We want the share of Ge replaced by C that brings the lattice parameter c of SiGe (wurtzite) to 6.1070 Å, allowing 0.0700 Å either way. Calculations with PET-MAD-S 1.6 in UPET 0.3.1 settle this. The settings we can compute are limited to 0, 25, 50, 75 and 100 %.

We start at 50 %, which gives 5.7252 Å. Too low so far. Since one run gives no direction, we add a run at 75 % and get 5.4756 Å. This went in the wrong direction, so we switch to 0 % on the other side, which gives 6.4773 Å. From a straight line through the two latest points, the target should lie near 28 %. At 25 %, the nearest available setting, we get 6.1381 Å. That is within the tolerance, so the search stops here.